Tuning the lattice parameter a of SiGe3O8 (Immm) by pressure

It is to be determined at which pressure the lattice parameter a of SiGe3O8 (Immm) reaches 5.695 Å, within 0.001 Å. This is answered by calculations with rigid-ion Morse in LAMMPS. Runs are possible at the following settings only: 0, 1.5, 3, 4.5 and 6 GPa.

Starting at 4.5 GPa, the first result is 5.675 Å. Because pressure usually shortens the lattice parameters and the current value is too low, 3 GPa is chosen for the next run. It yields 5.682 Å. A linear estimate places the target at about 0.2 GPa. Since 0 GPa is the nearest setting available, the next run is made there, with a result of 5.695 Å. With this result inside the tolerance, the search is complete after three runs.